Calculations with PBE in VASP 6.6.1 were run to find the biaxial strain in the (001) plane that brings the minimum direct gap of BaTiO3 (P4mm) to 2.59 eV, within 0.02 eV. Runs are restricted to -3.6, -2.4, -1.2 and 0 %, and no intermediate settings can be computed.

Starting at 0 %, the calculation yields 2.34 eV. A value that is too low, from a first run at an extreme setting, leaves settings on one side only. Next in line was -1.2 %, which gave 2.46 eV.

The last two runs, joined by a straight line, point to about -2.5 %. Taking the nearest setting, -2.4 %, gives 2.59 eV. The target of 2.59 eV is met within the tolerance, and no further runs are needed.